# Searching among crystals that contain oxygen for a target density

Which of 12 crystals that contain oxygen has a density of 2.62 g/cm³, within 0.20 g/cm³? To find out, the density was calculated for one candidate after another with CHGNet 0.3.0 in the chgnet package. The mean atomic mass was already available for all the candidates and is listed below.

| candidate | structure | mean atomic mass (u) |
|---|---|---|
| SiSn3O8 | Cmmm | 42.68 |
| InGaZnO4 | R3m | 44.85 |
| NbSO | Cmmm | 46.99 |
| SnO2 | C2 | 50.24 |
| Fe3AsO7 | R3m | 32.22 |
| LiSiNO | Pca2_1 | 16.26 |
| Sr2AlBiO6 | Fm-3m | 50.72 |
| TaAgO3 | P4/mbm | 67.36 |
| SrFeSnBiO6 | F-43m | 56.71 |
| Hf3TiO8 | P-4m2 | 59.28 |
| Ca6Ti2CoNiO12 | R32 | 29.36 |
| Y3TaO7 | C222_1 | 50.88 |

Earlier results for crystals that contain oxygen show that those with a higher mean atomic mass mostly have a higher density, and this was used to guide the choice of candidates.

The search started with Fe3AsO7, giving a density of 4.19 g/cm³. As this is too high, a crystal with a lower mean atomic mass was needed, and LiSiNO, at 16.26 u, gives 2.70 g/cm³. This is within the tolerance, so this crystal is the one that was being looked for.